## Screening crystals of space group P3m1 that contain nitrogen for a target band gap

This search covers 10 crystals of space group P3m1 that contain nitrogen. We seek a band gap of 2.9 eV within 0.1 eV. Each candidate is calculated in turn with WC in FLEUR MaX-R8.1. The crystal structures were relaxed with PBEsol beforehand.

The known mean atomic masses of the candidates are as follows.

```
candidate,mean atomic mass (u)
VMo7N8,52.2
YSc2In3N6,50.6
HfNbCrN3,60.9
ScGa2N3,37.7
YScInN3,48.5
GaInN2,53.1
TiNbVN3,39.0
ScAlN2,25.0
ScInN2,46.9
Ga2AsN,57.1
```

Among crystals of space group P3m1 that contain nitrogen, those with a higher mean atomic mass mostly have a smaller band gap, according to earlier results. The search uses this trend.

We start with VMo7N8. It gives 0.0 eV. Since this is too low, a crystal with a lower mean atomic mass is taken next: ScAlN2, with a mean atomic mass of 25.0 u, which gives 3.2 eV. This is too high, so a crystal with a higher mean atomic mass is next: TiNbVN3, with 39.0 u. It gives 0.0 eV. Since the value is too low, we try ScGa2N3. Its mean atomic mass of 37.7 u is lower. The result is 2.0 eV. The search found no matching crystal. Judging by the results and the guiding rule, the wanted mean atomic mass lies between 25.0 u and 37.7 u. The untried candidates all fall outside these limits. Of the computed crystals, ScAlN2 came nearest, at 3.2 eV.